Picking a crystal by its elastic constant C12 from crystals that contain copper

We search 13 crystals that contain copper for one with an elastic constant C12 of 152.5 GPa, allowing 5.0 GPa either way. Each candidate is calculated on its own, with AM05 in SIESTA.

Earlier calculations give us the formation energy of every candidate, listed here:

| candidate | formation energy (eV/atom) |
|---|---|
| Cu3Ag (Cu3Au type) | 0.09 |
| InCu2Sb (P-6m2) | 0.07 |
| GaCuBTe4 (I-4) | 0.05 |
| InCuO2 (R-3m) | -1.06 |
| CdCuS2 (P3m1) | -0.25 |
| NiCu2 (fluorite) | 0.64 |
| Cu3AgO2 (R-3m) | -0.26 |
| CaCu2S2 (I4/mmm) | -0.88 |
| BaCu2S2 (I4/mmm) | -1.00 |
| ZnAl4Cu (I422) | -0.04 |
| Rb3K3Cu2O2 (P-4m2) | -0.34 |
| HfCu (CsCl type) | -0.08 |
| Cu2PbS2 (I4/mmm) | -0.25 |

We can use a trend seen in earlier results for crystals that contain copper. Those with a higher formation energy mostly have a higher elastic constant C12, which tells us where to look.

We start with Cu3Ag. Its elastic constant C12 comes out as 145.9 GPa. Since the result is too low, the next candidate should have a higher formation energy. We take NiCu2 (0.64 eV/atom) and get 151.8 GPa. So this is the crystal we were looking for, and the search stops here after two runs.